The question now is which of 12 crystals of three elements has a maximum zone-centre phonon frequency without LO shift of 198.8 cm⁻¹, to within 20.0 cm⁻¹. I calculate the maximum zone-centre phonon frequency without LO shift with PET-OMAD-S in UPET, one candidate at a time.

Earlier calculations give me the volume per atom for each candidate, as follows.

| candidate | structure | volume per atom (Å³) |
|---|---|---|
| CaAuSb | half-Heusler | 25.10 |
| W3Mo2Si10 | C2/m | 13.33 |
| RuMoN2 | P3m1 | 9.89 |
| BaAgAs | P-6m2 | 27.08 |
| Cs2PtS2 | Immm | 27.88 |
| AlGaO3 | R32 | 9.14 |
| Ge3Sn3N8 | Pm | 14.38 |
| Sc2InN3 | P-3m1 | 11.61 |
| In8AsP7 | Cm | 25.85 |
| AlRh2W | P4/mmm | 13.78 |
| Ga3In4Sb7 | R3m | 31.99 |
| Ag2HgSn | F-43m | 20.03 |

I rely on a pattern seen earlier for crystals of three elements: those with a larger volume per atom mostly show a lower maximum zone-centre phonon frequency without LO shift. To begin, I calculate In8AsP7 and obtain a maximum zone-centre phonon frequency without LO shift of 435.1 cm⁻¹. Since the value lies above the target, I choose a crystal with a larger volume per atom. This is Ga3In4Sb7 (31.99 Å³), which gives 207.3 cm⁻¹. The result lies within the tolerance of the target, which makes this the crystal I wanted.